Selection among films that contain copper by minimum direct gap

Candidates: 8 films that contain copper. The minimum direct gap of each is calculated in turn with PBE in CP2K 2026.2 until one reaches 1.4 eV within 0.1 eV. Known mean nearest-neighbour distances of the candidates, from earlier calculations, are as follows.

```
candidate      crystal structure                    film  mean nearest-neighbour distance (Å)
CuCl(10-10)             wurtzite                   9.9 Å                                 2.29
YCuO2(11-20)                R-3m                   7.0 Å                                 1.92
LiCuCl2(110)                   –  7 Å, Cu at the surface                                 2.33
GaCuSe2(110)               I-42d                   5.9 Å                                 2.40
AlCuS2(110)                I-42d                   5.7 Å                                 2.23
InCuSe2(110)               I-42d                   4.2 Å                                 2.48
LaCuO2(11-20)               R-3m                   3.9 Å                                 1.92
ScCuS2(11-20)               P3m1                   9.3 Å                                 2.33
```

Within films that contain copper, earlier results link a larger mean nearest-neighbour distance to a smaller minimum direct gap in most cases. The selection relies on this.

Candidate 1: CuCl(10-10). Result: 1.2 eV. Since the value falls short of the target, AlCuS2(110) is chosen next for its smaller mean nearest-neighbour distance of 2.23 Å. Result: 1.4 eV. This crystal satisfies the requirement, so no further candidates are checked. Total: two runs.